### Setting thickness of a film with (11-20) faces to reach a chosen surface energy in Al3Cu (R-3m)

This brief records a search for the thickness of a film with (11-20) faces that brings the surface energy of Al3Cu (R-3m) to 0.98 J/m², to within 0.01 J/m², using SevenNet-0 as implemented in SevenNet 0.13.0. Results can be obtained at 4.3, 5.7, 7.1 and 8.5 Å. Intermediate or additional settings are not available.

At 5.7 Å, the initial calculation yields 0.88 J/m².

The value falls short of the target, and one run alone does not indicate the direction of change. A second run at 8.5 Å yields 0.79 J/m².

Reversing direction after the last step, the next calculation is made at 4.3 Å, giving 0.98 J/m².

This meets the target within the tolerance. The search concludes after three runs.

All runs are summarised in the following table in chronological order.

| thickness (Å) | surface energy (J/m²) |
|---|---|
| 5.7 | 0.88 |
| 8.5 | 0.79 |
| 4.3 | 0.98 |